Let us find the share of Mo replaced by W at which Mo (bcc) reaches a Poisson's ratio of 0.2943, to within 0.0008. We try settings one at a time, calculating each with VASP 6.6.1 at the r2SCAN level. For this exercise, a calculation can be done at 0, 25, 50, 75 and 100 %, but not in between or beyond these values.

We start at 50 %. The result is 0.2912. We are below the target and need a second point to find the direction. At 100 %, the result is 0.2868. A linear estimate from the last two runs puts the target at roughly 15 %. The nearest setting we can use is 25 %, which gives 0.2945. We are within the tolerance now, and the search stops.

For reference, here are all the runs from this exercise, in the order they were carried out.

| share replaced (%) | Poisson's ratio |
|---|---|
| 50 | 0.2912 |
| 100 | 0.2868 |
| 25 | 0.2945 |